Our question is at what biaxial strain in the (0001) plane the volume per atom of Ti3NbC4 (R-3m) reaches 9.7 Å³, allowing a tolerance of 0.1 Å³. To answer it, we run calculations with LDA in VASP 6.6.1. Only -2, -1, 0, +1 and +2 % are available as settings for the runs, and any answer must be chosen from among them.

The first run is made at 0 % and gives a value of 10.0 Å³. Because the current value is too high, we need to push it the other way. Here a basic physical fact helps: stretching a crystal usually gives it more volume. Following it, we choose -1 % and obtain 9.9 Å³. A straight line through the last two runs reaches the target at about -3.0 %. The nearest setting available is -2 %, and it gives 9.7 Å³. This is close enough to 9.7 Å³ to count as a match, so no further runs are needed. In total we made three runs.